**Finding the strain along [010] under uniaxial stress that gives Pb3O4 (Pbam) a chosen maximum zone-centre phonon frequency without LO shift**

We want the maximum zone-centre phonon frequency without LO shift of Pb3O4 (Pbam) to come to 507.62 cm⁻¹, within 0.60 cm⁻¹, and ask which strain along [010] under uniaxial stress achieves this. The answer comes from r2SCAN calculations in the unnamed code. Only the settings 0, +1.5, +3 and +4.5 % are open to calculation, and no values in between can be tried.

The search opens with a run at 0 %, which gives 515.97 cm⁻¹. An extreme setting was used first, and it produced a value above what we want. The search can only go one way from there. The next run, with +1.5 %, gives 511.82 cm⁻¹. Drawing a straight line through the last two results, we expect the target at roughly +3.0 %. We run at +3 %, the closest available setting, and obtain 507.54 cm⁻¹. This result lies within the tolerance, which completes the search.